The aim is to find the thickness of a film with (10-10) faces at which the ionisation energy of MgSe (wurtzite) reaches 6.246 eV, within 0.003 eV. Calculations with RPBE+D3 in GPAW 26.7.0 answer this. The geometries used here come from an earlier relaxation with PBEsol. The set of possible settings was limited to 7.3, 11, 14.6 and 18.3 Å.

At 11 Å, the calculation yields 6.273 eV.

The result is above the target. With only one point, the direction is unknown. A run at 18.3 Å gives 6.247 eV. This is close enough to the target value of 6.246 eV. The search therefore ends.